Among 11 crystals that contain carbon, we look for a density of 6.38 g/cm³, allowing 0.30 g/cm³. Candidates are calculated one after another with PBEsol in VASP 6.6.1. For all candidates, the mean atomic mass is known in advance:

| candidate | structure | mean atomic mass (u) |
|---|---|---|
| Sc3NiC4 | Immm | 30 |
| Ti3CdC | Pm-3m | 54 |
| HfTiAl4C5 | R3m | 36 |
| TiAl3C3 | P6_3/mmc | 24 |
| CdAgHCO3 | P-6m2 | 40 |
| Co3C | Pnma | 47 |
| ZrHfCN | R3m | 74 |
| NbSi4C5 | I-4m2 | 27 |
| TaWCN | P4/mmm | 98 |
| CaC2 | R-3m | 21 |
| Ge3C5 | P-43m | 35 |

Earlier results for crystals that contain carbon show that those with a higher mean atomic mass mostly have a higher density, which guides our choice among them.

1. Our first calculation, for Sc3NiC4, yields 4.60 g/cm³.
2. The value is too low, and CdAgHCO3, having a higher mean atomic mass of 40 u, is therefore examined. It gives 5.59 g/cm³.
3. A linear estimate from the last two points suggests a mean atomic mass near 48 u. Of those left, Co3C, at 47 u, comes closest and yields 8.96 g/cm³.

No crystal matching the target of 6.38 g/cm³ was found. Following the search rule, the results point to a mean atomic mass between 40 u and 47 u, yet no untried candidate lies in that interval. The closest result was for CdAgHCO3, at 5.59 g/cm³.